Among 12 crystals of space group Cmm2, we search for one with a transverse speed of sound of 3.4 km/s within 0.1 km/s. Candidates are computed one by one using PET-OMat-S in UPET 0.3.1.

As a starting point, the table below gives the mean nearest-neighbour distance of each candidate from earlier calculations.

| candidate | mean nearest-neighbour distance (Å) |
|---|---|
| ZnIn2Se2S2 | 2.4534 |
| Hf2NbVO8 | 2.0321 |
| Nb5W3 | 2.7862 |
| Rb4MoSe2S2 | 2.8388 |
| Co7Cu | 2.4686 |
| MnCo7 | 2.4600 |
| Co5Ir3 | 2.4982 |
| TaNbWMo3 | 2.7544 |
| WMoSi2Ge2 | 2.6472 |
| Mg3Zn2Hg3Se8 | 2.5587 |
| TiTaNbMo3 | 2.7279 |
| Ta2NbWMo2 | 2.7768 |

Among crystals of space group Cmm2, a larger mean nearest-neighbour distance has mostly gone with a lower transverse speed of sound in earlier results. The choice of candidates follows this trend. First in line is MnCo7, with a transverse speed of sound of 3.2 km/s. Since the value is too low, ZnIn2Se2S2 is tried next, having a smaller mean nearest-neighbour distance of 2.4534 Å. It yields 2.1 km/s. The result for ZnIn2Se2S2 moved away from the target, against the rule of thumb, so mean nearest-neighbour distance is not the only factor. The search continues. Next is Hf2NbVO8, whose mean nearest-neighbour distance of 2.0321 Å is smaller. Its result is 3.4 km/s. Matching the target of 3.4 km/s, this crystal is the one sought, found after three runs.